In this exercise we ask at which biaxial strain in the (001) plane the density of PHF2 (P2_12_12_1) reaches 2.476 g/cm³, within 0.005 g/cm³. We answer it with r2SCAN+D3(BJ) calculations in VASP 6.6.1. Keep in mind that results can be obtained for -2.25, -1.5, -0.75 and 0 % only, so those are the settings we can check.

At 0 %, the first calculation gives 2.382 g/cm³. With the result too low, we use a piece of physics: stretching a crystal usually lowers its density. That puts the next setting at -0.75 %, and the calculation gives 2.412 g/cm³. A linear estimate from the last two runs puts the target at roughly -2.35 %. The nearest setting we can use is -2.25 %, which gives 2.476 g/cm³. That is close enough to the target of 2.476 g/cm³, and we can stop.

To keep track of the steps, the following table gives each run in turn, starting with the first.

| strain (%) | density (g/cm³) |
|---|---|
| 0 | 2.382 |
| -0.75 | 2.412 |
| -2.25 | 2.476 |